Searching crystals of two elements for a wanted transverse speed of sound

Using r2SCAN in GPAW, the transverse speed of sound was calculated for one candidate at a time, to find which of 12 crystals of two elements reaches 2.37 km/s, within 0.06 km/s.

The table below gives the mean atomic mass of each candidate, which is known beforehand.

| candidate | structure | mean atomic mass (u) |
|---|---|---|
| ZrZn | CsCl type | 78.30 |
| PdTe2 | Pa-3 | 120.54 |
| CeB6 | Pm-3m | 29.28 |
| BaHg | CsCl type | 168.96 |
| HfCd2 | cubic Laves | 134.44 |
| Au3Pd | Cu3Au type | 174.33 |
| ZnSe | wurtzite | 72.18 |
| SiPb3 | P-4m2 | 162.42 |
| ScCd | CsCl type | 78.68 |
| BaCl2 | fluorite | 69.41 |
| TaFe3 | Fm-3m | 87.12 |
| LuS | rock salt | 103.52 |

Within crystals of two elements, the mean atomic mass and the transverse speed of sound have mostly moved in opposite directions in earlier results: a higher mean atomic mass, a lower transverse speed of sound. That helps decide where to look. First in line is HfCd2. Its transverse speed of sound is 2.18 km/s. Below the target, so the search turns to a lower mean atomic mass. For PdTe2, with a mean atomic mass of 120.54 u, the result is 1.66 km/s. With PdTe2 the value went the wrong way, contrary to the rule of thumb. Clearly the mean atomic mass does not decide everything, and the search goes on. Since the value is too low, the next candidate should have a lower mean atomic mass. That is TaFe3, at 87.12 u, and it yields 2.47 km/s. A linear estimate from the last two results points to a mean atomic mass near 91.25 u. The closest remaining candidate is LuS, at 103.52 u, which yields 2.41 km/s. This crystal is the one we were looking for, so the search stops here.